The question here is at which biaxial strain in the (010) plane the density of Nb2WMoSe8 (Imm2) comes to 7.238 g/cm³, to within 0.020 g/cm³. Calculations with PBE+D3(BJ) in VASP are used to find it. Keep in mind that runs are possible at 0, +1, +2 and +3 % and at no other settings.

Our starting point is 0 %. There the result is 7.427 g/cm³.

We know that stretching a crystal usually lowers its density. With the current value too high, this points to +2 % as the next setting, and the run there gives 7.193 g/cm³.

The target lies between the results at 0 % and +2 %, so we try +1 %, which lies between them. It gives 7.309 g/cm³.

The search ends without a matching setting. The settings +1 % and +2 % are neighbours, and the target of 7.238 g/cm³ lies between their results, but neither result falls within the tolerance. The closer of the two is +2 %, with 7.193 g/cm³. A straight line between the two results would reach the target at about +1.6 %.